**Search among films with (10-10) faces for a specified electron affinity**

Among 11 films with (10-10) faces, one is sought whose electron affinity equals 4.034 eV to within 0.080 eV. Calculations with r2SCAN in VASP are made for a single candidate at a time. The band gap of each candidate is known from earlier calculations and is listed below.

| candidate | crystal structure | film | band gap (eV) |
|---|---|---|---|
| ZrHfC2(10-10) | R-3m | 3.8 Å | 0.559 |
| HgTe(10-10) | wurtzite | 8.0 Å | 0.956 |
| LiGaPb2O6(10-10) | P-31m | 14.0 Å | 0.527 |
| CdPbSeS(10-10) | P6_3mc | 3.6 Å | 1.714 |
| YAuO2(10-10) | P6_3/mmc | 9.2 Å | 2.898 |
| ThNa2F6(10-10) | P-62m | 15.6 Å | 7.169 |
| CdPbSe2(10-10) | P6_3mc | 3.7 Å | 1.551 |
| Al2GaB3N6(10-10) | P31m | 8.6 Å | 3.118 |
| ZnS(10-10) | P6_3mc | 10.9 Å | 1.454 |
| In6SbAs2P3(10-10) | P31m | 13.0 Å | 1.164 |
| NaLaTe2(10-10) | R-3m | 4.0 Å | 0.951 |

Among films with (10-10) faces, a larger band gap has mostly gone with a smaller electron affinity in earlier results. This trend is used to choose which candidate to try.

Starting with Al2GaB3N6(10-10) gives an electron affinity of 2.201 eV. The value falls short of the target, so the next candidate should have a smaller band gap. LiGaPb2O6(10-10), at 0.527 eV, gives 6.066 eV. Drawing a straight line through the two latest results gives a band gap of about 1.889 eV. CdPbSeS(10-10), with 1.714 eV, is the nearest of those remaining and gives 3.570 eV. Linear estimate from the last two results: band gap about 1.493 eV. Closest remaining candidate: ZnS(10-10), at 1.454 eV. Result: 3.882 eV. The result lies below the target. The next choice, In6SbAs2P3(10-10), has a smaller band gap of 1.164 eV and gives 3.990 eV. With this the search is complete after five runs: this is the crystal required.